The question was at which strain along [001] under uniaxial stress the mean nearest-neighbour distance of FeNiPt2 (P4/mmm) came to 2.595 Å, within 0.001 Å. This was answered by EAM calculations in LAMMPS 22 Jul 2025. We could run the calculations at -2, -1, 0, +1 and +2 %, and at no other settings.

Run 1 was made at 0 % and gave 2.602 Å. So far the result was too high. It is known that stretching a crystal usually moves its atoms apart. On that basis −1 % was chosen next. It gave 2.595 Å. The search ended here, since the result was inside the tolerance. Total: two runs.